# Searching crystals that contain iron for a wanted density of states near the Fermi level

Among 12 crystals that contain iron, we are looking for one whose density of states near the Fermi level is 0.18 states/eV per atom, to within 0.03 states/eV per atom. Each candidate is calculated in turn with SCAN in GPAW. For the geometry, we relied on structures that had already been relaxed with PBEsol. The following table gives the known mean atomic mass for every candidate.

```
candidate,structure,mean atomic mass (u)
FePd,NiAs type,81
Ga2FeAu,P4/mmm,98
FePd,CsCl type,81
FeCoN2,P-4m2,36
LaFeAsO,P4/nmm,71
FeMo2B2,P4/mbm,54
FePd,R-3m,81
FePt,CsCl type,125
Sr2FeCuO6,Fm-3m,39
FeNi,R-3m,57
FeB4,Pnnm,20
AlFe2B2,Cmmm,32
```

Earlier results show that, for crystals that contain iron, the density of states near the Fermi level is mostly higher where the mean atomic mass is higher. This is the rule we use to pick candidates. The first candidate is Ga2FeAu, and its density of states near the Fermi level comes out at 0.37 states/eV per atom. Too high. The next candidate should have a lower mean atomic mass, so we pick FePd (NiAs type), with 81 u, and get 0.84 states/eV per atom. With FePd (NiAs type) we ended up further from the target, contrary to the rule of thumb. Clearly mean atomic mass does not decide everything, and we continue. We are too high, which points to a crystal with a lower mean atomic mass. With 32 u, AlFe2B2 fits, and it gives 0.18 states/eV per atom. This crystal matches the target of 0.18 states/eV per atom, so the search ends after three runs.